Among 13 crystals that contain tin, we look for one whose Debye temperature is 203.49 K, to within 10.00 K. Each candidate is calculated separately with PET-OMat-S, using UPET.

We already know the mean atomic mass of each crystal, and the table gives these values.

| candidate | structure | mean atomic mass (u) |
|---|---|---|
| La2Zn6Sn3 | P-62m | 93.29 |
| GeSn | wurtzite | 95.67 |
| Ni4CuAgSn2 | R-3m | 80.45 |
| Si3Ge3Sn2 | Pm | 67.45 |
| Si3Sn | Cmcm | 50.74 |
| CoNiSn8 | C222 | 106.73 |
| Ni3Au2Sn2 | Cm | 115.35 |
| Si3SnC4 | P-43m | 31.38 |
| Hf5SnN6 | C2/m | 91.27 |
| Co3W3Si2GeSn | Pm | 97.58 |
| GaCuAg5Sn | Amm2 | 98.92 |
| BaSrSn | half-Heusler | 114.55 |
| Si4Ge5Sn2C | P3m1 | 60.41 |

To choose among the candidates, we use a trend seen in earlier results for crystals that contain tin: those with a higher mean atomic mass mostly show a lower Debye temperature. The first candidate is Si4Ge5Sn2C, and its Debye temperature comes out as 302.57 K. Since the value is too high, the next candidate should have a higher mean atomic mass. We take Ni4CuAgSn2, with 80.45 u, which gives 221.62 K. From a linear estimate based on the last two runs, the target should lie at a mean atomic mass near 84.94 u. The closest candidate left is Hf5SnN6, with 91.27 u. Its result is 390.96 K. For Hf5SnN6, the value went the wrong way, contrary to the rule of thumb. The mean atomic mass evidently does not decide everything, and the search goes on. We are above the target, and a crystal with a higher mean atomic mass comes next: Ni3Au2Sn2, at 115.35 u. Its result is 202.63 K. This crystal is the one we were looking for, so the search ends here.